# Search for a given change in volume per atom among point defects in crystals that contain mercury

Among 14 point defects in crystals that contain mercury, one with a change in volume per atom of 3.2 %, within 0.3 %, was sought. Candidates were calculated one after another with PBE, using GPAW 26.7.0.

The distance to the site's neighbours of each candidate, known from earlier calculations, was as follows.

```
candidate    crystal structure                      defect  mean distance to neighbours (Å)
Zn3Cd2Hg3S8               P3m1                    16.7% Au                            2.476
HgGeN2                    P3m1                      25% Li                            2.065
HgZnTe2                   P3m1                     5.56% P                            2.414
ZnHg2SeS2                 P3m1                    12.5% Br                            2.986
Hg3Te2S                   P3m1  Cd-doped, cell of 24 atoms                            2.826
ZnCdHgS3                  P3m1                    16.7% Ag                            2.520
MnHgTe2                  P-4m2  Al-doped, cell of 32 atoms                            2.684
Zn4Hg4SeS7                P3m1                    14.3% Bi                            2.934
ZnHgTeS                    R3m                      25% As                            2.493
Zn5HgTe4Se2               P3m1                      25% Sb                            2.669
Cd2HgSeS2                 P3m1  Al-doped, cell of 24 atoms                            2.411
ZnCd2HgTe4                 I-4  Bi-doped, cell of 32 atoms                            3.065
Cd4Hg2Se3S3               P3m1                      25% Ga                            2.508
Hg4Te3Se                 P-43m  In-doped, cell of 32 atoms                            2.825
```

The choice of candidates followed earlier results for point defects in crystals that contain mercury, in which a larger distance to the site's neighbours mostly came with a larger change in volume per atom.

ZnCdHgS3 with 16.7% Ag was calculated first. Its change in volume per atom was -0.7 %. To raise the value, Zn4Hg4SeS7 with 14.3% Bi was calculated next, its distance to the site's neighbours being 2.934 Å and thus larger. The result was 4.3 %. The straight line through the last two points reached the target at a distance to the site's neighbours near 2.843 Å. The next candidate was therefore Cd-doped Hg3Te2S, whose distance to the site's neighbours is 2.826 Å. It gave -0.2 %. After three runs, the search ended without a match. The results so far and the rule that guided the search placed the distance to the site's neighbours of the wanted crystal between 2.826 Å and 2.934 Å, but none of the untried candidates fell in that range. The closest result was that of Zn4Hg4SeS7 with 14.3% Bi, at 4.3 %.